This entry documents a search among 9 crystals that contain tellurium for an elastic constant C12 of 61.9 GPa (tolerance 0.7 GPa), evaluating candidates individually with Stillinger-Weber in LAMMPS.

Earlier calculations give the following values of mean nearest-neighbour distance for the candidates.

```json
[
  {"candidate": "Cd3HgTe3S (R3m)", "mean nearest-neighbour distance (Å)": 2.66},
  {"candidate": "Zn3TeS2 (I-4m2)", "mean nearest-neighbour distance (Å)": 2.42},
  {"candidate": "Zn4Te3Se (P3m1)", "mean nearest-neighbour distance (Å)": 2.57},
  {"candidate": "Cd3TeS2 (P3m1)", "mean nearest-neighbour distance (Å)": 2.57},
  {"candidate": "ZnCdTe2 (P3m1)", "mean nearest-neighbour distance (Å)": 2.68},
  {"candidate": "Zn2Cd3Te3S2 (R3m)", "mean nearest-neighbour distance (Å)": 2.56},
  {"candidate": "Hg4TeSeS2 (P-4m2)", "mean nearest-neighbour distance (Å)": 2.59},
  {"candidate": "Hg2TeS (R3m)", "mean nearest-neighbour distance (Å)": 2.60},
  {"candidate": "Hg5Te4Se (I-4)", "mean nearest-neighbour distance (Å)": 2.72}
]
```

In earlier results for crystals that contain tellurium, the elastic constant C12 was mostly lower when the mean nearest-neighbour distance was larger. This tendency is used to select among the candidates.

Cd3HgTe3S is taken first. Its elastic constant C12 comes out as 31.8 GPa. Since the result is below target, Zn2Cd3Te3S2 is chosen for its smaller mean nearest-neighbour distance of 2.56 Å. It gives 40.6 GPa. Too low, so the search moves to a smaller mean nearest-neighbour distance. Zn3TeS2, with 2.42 Å, gives 62.3 GPa. This crystal is the one that was sought, and the search ends here.